The goal is a bulk modulus of 203.04 GPa, to within 7.00 GPa, among 10 crystals of four elements. Candidates are calculated one after another with MACE-MPA-0+D3(BJ) in MACE 0.3.16. For every candidate, the mean nearest-neighbour distance is already available from previous calculations and is listed below.

| candidate | structure | mean nearest-neighbour distance (Å) |
|---|---|---|
| Al2CuAgSe4 | I-4 | 2.4288 |
| Na2TaNbO6 | P4/mmm | 2.1498 |
| Sr2TiPbO6 | Fm-3m | 2.1553 |
| ZnAl4As4Se | R3m | 2.4359 |
| Zr3Hf3Ge2O16 | C2 | 1.9496 |
| La2ScInO6 | P2_1/c | 2.1740 |
| Cs2Pt3Se2S2 | Fmm2 | 2.6653 |
| LaSc2GaO6 | R3 | 2.0528 |
| In3BiTe5Se | Cm | 2.9127 |
| AlGaIn2O6 | P-3m1 | 1.9699 |

Earlier results for crystals of four elements show that those with a larger mean nearest-neighbour distance mostly have a lower bulk modulus. This guides the choice of candidates. The calculation for ZnAl4As4Se, the first candidate, yields 83.69 GPa. The value falls short of the target, so the next candidate has a smaller mean nearest-neighbour distance. Zr3Hf3Ge2O16, at 1.9496 Å, gives 213.10 GPa. A straight line through the last two results puts the target at a mean nearest-neighbour distance of about 1.9874 Å. Nearest among the rest is AlGaIn2O6 (1.9699 Å), which gives 175.49 GPa. After three runs, the search ends without a match. The results so far and the search rule place the wanted mean nearest-neighbour distance between 1.9496 Å and 1.9699 Å, but none of the untried candidates falls in that range. The closest result was that of Zr3Hf3Ge2O16, at 213.10 GPa.